You wanted to know what biaxial strain in the (100) plane brings the density of Mg5Zn2O7 (C2/m) to 4.518 g/cm³, give or take 0.010 g/cm³. I ran PBE calculations in VASP to find out. I should mention that I'm limited to -1.5, 0, +1.5 and +3 %, and runs at any other setting aren't possible.

I started at 0 %, which gave 4.428 g/cm³. So far the value had come out too low. As stretching a crystal usually lowers its density, the sensible next step was -1.5 %, and that run gave 4.523 g/cm³. That falls within the tolerance, so no further runs were needed. Exactly 4.518 g/cm³ would, by interpolation between the runs, correspond to about -1.42 %.